Here the question is which of 12 crystals of space group R-3m gives a density of 8.051 g/cm³. A deviation of 0.200 g/cm³ is allowed. The density is calculated candidate by candidate, using PBEsol in VASP.

The mean atomic mass is already available for all candidates. The table gives it.

| candidate | mean atomic mass (u) |
|---|---|
| Al4Ga3Tl | 65 |
| La2Zn17 | 73 |
| Cu6Au | 83 |
| ZrTaNb2N4 | 64 |
| VCdBi2 | 145 |
| Ti3CrCu2S8 | 41 |
| Fe6Si | 52 |
| Sr2Ga2HgO6 | 56 |
| Y2AlIn2N5 | 50 |
| LaAuO2 | 92 |
| SiGe4 | 64 |
| ScOF | 27 |

Among crystals of space group R-3m, a higher mean atomic mass mostly goes with a higher density. Earlier results show this. We use it to pick the next candidate.

The search begins with Ti3CrCu2S8. The density is 4.046 g/cm³. The value is too low. The next crystal, LaAuO2, has a higher mean atomic mass: 92 u. It gives 8.078 g/cm³. This is the crystal we were looking for.